## Thickness of a film with (11-20) faces as a handle on the mean nearest-neighbour distance of ZrNbN2 (P-6m2)

The goal is a mean nearest-neighbour distance of 2.13 Å, within 0.01 Å, for ZrNbN2 (P-6m2). The setting to adjust is the thickness of a film with (11-20) faces, and each run uses PBE in VASP. Keep in mind that calculations are possible at 4.6, 6.1, 7.7 and 9.2 Å only.

The first run, at 4.6 Å, gives 2.05 Å. Since the starting setting was an extreme one and its result came out too low, the search can only move in one direction. Trying 6.1 Å gives 2.10 Å. That moved in the right direction, though not far enough. Going further, to 9.2 Å, gives 2.15 Å. With the target between the values at 6.1 Å and 9.2 Å, a run at 7.7 Å, which lies between them, gives 2.13 Å. The target of 2.13 Å is now met within the tolerance, and the search is complete.

For reference, here are the runs just described, listed in the order in which they were done.

```
thickness (Å)  mean nearest-neighbour distance (Å)
4.6                                           2.05
6.1                                           2.10
9.2                                           2.15
7.7                                           2.13
```